Target: a Fermi velocity of 2.808 ×10⁵ m/s ± 0.400 ×10⁵ m/s. Candidates: 13 crystals with the bcc structure. Method: PBE, the unnamed code, one candidate per run.

For each candidate, the volume per atom is already available from previous calculations, as follows.

```
candidate	volume per atom (Å³)
In	27.74
Co	11.08
Cu	12.00
Ti	17.26
Ru	14.23
Sb	27.16
Ag	18.02
Ir	15.08
Fe	11.36
Ni	10.99
Bi	31.54
Au	17.99
Cr	11.55
```

The choice is guided by earlier results for crystals with the bcc structure: in most of them, a larger volume per atom is accompanied by a higher Fermi velocity.

The calculation of Co, as first candidate, yields 3.286 ×10⁵ m/s.

Since the value lies above the target, Ni is chosen for its smaller volume per atom of 10.99 Å³. Its result is 2.661 ×10⁵ m/s.

The result matches the target of 2.808 ×10⁵ m/s, so this crystal is the one looked for, found after two runs.